The question is at which biaxial strain in its plane the mean nearest-neighbour distance of ZrPtSn2Se8 (single layer) reaches 2.5906 Å, within 0.0007 Å. Calculations with PBEsol in GPAW answer it. Calculations can be performed at 0, +0.75, +1.5 and +2.25 % and at no other setting.

A first run at 0 % gives 2.5888 Å. The last result was too low. It follows from physics that stretching a crystal usually moves its atoms apart. The search accordingly proceeds to +1.5 %. The run gives 2.5955 Å. By a straight line through the last two points, the target lies near +0.40 %. +0.75 % is the nearest setting available. It yields 2.5922 Å. Between 0 % and +0.75 % there is no further setting. Their results enclose the target of 2.5906 Å. Each result is outside the tolerance. The nearest is +0.75 %. It gives 2.5922 Å. The target would be reached at about +0.40 % on a straight line.